## In search of the right share of Bi replaced by Sb: the elastic constant C12 of SrHfBi6 (P4/mmm)

For SrHfBi6 (P4/mmm), I searched for the share of Bi replaced by Sb that sets its elastic constant C12 to 42 GPa, within 1 GPa, using PET-OMat-S in UPET. The settings available to me were limited to 0, 66.7, 83.3 and 100 %.

At 66.7 %, the result is 51 GPa. Too high, but a single run does not show which way the value moves. A second run at 100 % gives 55 GPa.

That made things worse, so the next run is at 0 %, on the opposite side. It gives 43 GPa. This falls within the tolerance, and I stopped there.